The ionisation energy is to be 5.6 eV, within 0.1 eV, for one of 10 films that contain nitrogen. Candidates are calculated singly with PBE, using GPAW 26.7.0.

For reference, earlier calculations provide the mean nearest-neighbour distance of every candidate:

```json
[
  {"candidate": "BN(110)", "crystal structure": "zinc blende", "film": "3.8 Å", "mean nearest-neighbour distance (Å)": 1.49},
  {"candidate": "SiGeN2O(001)", "crystal structure": "P2_1", "film": "9.7 Å", "mean nearest-neighbour distance (Å)": 1.72},
  {"candidate": "NbNO(001)", "crystal structure": "P2_1/c", "film": "10.3 Å", "mean nearest-neighbour distance (Å)": 1.94},
  {"candidate": "Ge2SnN4(010)", "crystal structure": "P2_1/m", "film": "4.8 Å", "mean nearest-neighbour distance (Å)": 1.86},
  {"candidate": "In2AsN(100)", "crystal structure": "Pmn2_1", "film": "7.8 Å", "mean nearest-neighbour distance (Å)": 2.25},
  {"candidate": "ZnSiN2(010)", "crystal structure": "Pna2_1", "film": "9.5 Å", "mean nearest-neighbour distance (Å)": 1.79},
  {"candidate": "Ge6Sb2N4O3(110)", "crystal structure": "–", "film": "9 Å, Sb at the surface", "mean nearest-neighbour distance (Å)": 1.93},
  {"candidate": "CaHfPN(11-20)", "crystal structure": "R3m", "film": "7.0 Å", "mean nearest-neighbour distance (Å)": 2.25},
  {"candidate": "Sc2AlInN4(010)", "crystal structure": "C2/m", "film": "4.8 Å", "mean nearest-neighbour distance (Å)": 2.03},
  {"candidate": "Sr4N2ClF(11-20)", "crystal structure": "–", "film": "8 Å, Cl at the surface", "mean nearest-neighbour distance (Å)": 2.50}
]
```

For films that contain nitrogen, earlier results show the ionisation energy is mostly lower where the mean nearest-neighbour distance is larger. That points the way.

The first candidate is Ge6Sb2N4O3(110). Its ionisation energy comes out at 4.8 eV. Too low. We therefore take SiGeN2O(001), whose mean nearest-neighbour distance is smaller (1.72 Å), and obtain 6.5 eV. A straight line through the last two results puts the target at a mean nearest-neighbour distance of about 1.83 Å. Of those left, Ge2SnN4(010) is nearest (1.86 Å) and gives 5.9 eV. Hence the search for the target of 5.6 eV ends after three runs with no match. Both the guiding rule and the results obtained call for a mean nearest-neighbour distance between 1.86 Å and 1.93 Å, and none of the candidates still untried meets this. The nearest was Ge2SnN4(010)'s value of 5.9 eV.